Which of 14 crystals of four elements has a band gap of 1.1 eV, within 0.1 eV? We calculate the band gap one candidate at a time with r2SCAN in the unnamed code. The table below lists the mean atomic mass of each candidate, which is already known.

| candidate | structure | mean atomic mass (u) |
|---|---|---|
| CoPt5Si5Ge | Pm | 103.9 |
| ZnAg2SnS4 | I-42m | 66.0 |
| AlRhRuMo | P4mm | 81.7 |
| YSc2InN4 | R3m | 43.7 |
| Al6CuIrMo | I4mm | 57.1 |
| AgGePS | R3m | 60.9 |
| GdY3Al4O12 | Pm | 36.2 |
| Al3AgP2Te2 | P-4m2 | 63.2 |
| ZnAu2SnTe4 | I-42m | 136.1 |
| VW2MoC4 | Pmm2 | 70.3 |
| GaInCu2Se4 | I-4 | 78.4 |
| ZnAg2GeTe4 | I-4 | 108.0 |
| PdPtSiGe | Pmc2_1 | 100.6 |
| ZrTi2Pb3O9 | Cmmm | 63.5 |

Earlier results for crystals of four elements show that those with a higher mean atomic mass mostly have a smaller band gap, and this guides the choice.

First we calculate VW2MoC4 and obtain 0.0 eV. Too low. We therefore turn to YSc2InN4, whose mean atomic mass is lower at 43.7 u, and obtain 1.1 eV. The result identifies this crystal as the one sought, which completes the search.